At which biaxial strain in the (001) plane does the band gap of CuSbSe2 (Pnma) come to 0.510 eV, within 0.002 eV? We answer this with PBE calculations in GPAW 26.7.0 with local orbitals. The crystal structures used here had been relaxed beforehand with r2SCAN. The settings we can compute are limited to -1.5, 0, +1.5 and +3 %.

Our first run is at +3 % and gives 0.331 eV.

A first run at the outermost setting gave a value that was too low. The only way to go from there is toward the other end, so we tried 0 % next and got 0.505 eV.

That moved in the right direction, though not far enough. The next run is at -1.5 %, further on, and gives 0.516 eV.

Neither -1.5 % nor 0 % gets within the tolerance of the target, although 0.510 eV sits between their results and the two settings are neighbours. The closer result belongs to 0 %, at 0.505 eV. Drawing a straight line between the two results, the target would be reached at about -0.7 %.